The question is which of 11 crystals that contain barium has an elastic constant C11 of 75 GPa, within 10 GPa. I calculated candidates one at a time using PBE in VASP. For each candidate, the formation energy from earlier calculations is as follows.

```
candidate,structure,formation energy (eV/atom)
BaMg2P2,P-3m1,-0.948
BaMg2Bi2,P-3m1,-0.623
Ba2Sn3PbO9,P4/mmm,-1.915
BaMg2Sb2,P-3m1,-0.772
Ba2ZrTaO6,P4/mmm,-3.070
BaMg2As2,P-3m1,-0.948
Ba2O3,I4_1md,-2.058
BaCa2AsP,P4mm,-1.034
Ba3CaBr8,Pm-3m,-2.265
Ba2GaSbO6,P4/mmm,-2.117
Ba2TaGaO6,P4/mmm,-2.677
```

In earlier results for crystals that contain barium, the elastic constant C11 is mostly lower when the formation energy is higher. This trend guides the choice.

First candidate: Ba2O3, with 86 GPa.

Too high. I moved to Ba2Sn3PbO9, whose formation energy is higher at -1.915 eV/atom, and got 251 GPa.

For Ba2Sn3PbO9 the value went the wrong way despite its formation energy. The rule of thumb does not hold every time, and I carried on. To bring the value down I chose BaMg2Bi2, with a higher formation energy (-0.623 eV/atom). It gives 60 GPa.

The linear estimate from the last two points gives a formation energy of about -0.724 eV/atom. Of the remaining crystals, BaMg2Sb2 comes closest at -0.772 eV/atom, with 69 GPa.

That is close enough to 75 GPa, so the search ends with this crystal.